At which pressure does the volume per atom of ZnSnB4 (Pmmm) reach 10.035 Å³, within 0.050 Å³? Calculations with r2SCAN in VASP answer this. Each candidate setting must come from this list: 0, 4, 8 and 16 GPa.

The first run, at 0 GPa, gives 10.642 Å³. The value so far is too high. Since pressure lowers the volume per atom, the next run moves to 8 GPa, which gives 10.050 Å³. The value of 10.050 Å³ at 8 GPa meets the target, so we stop here, after two runs.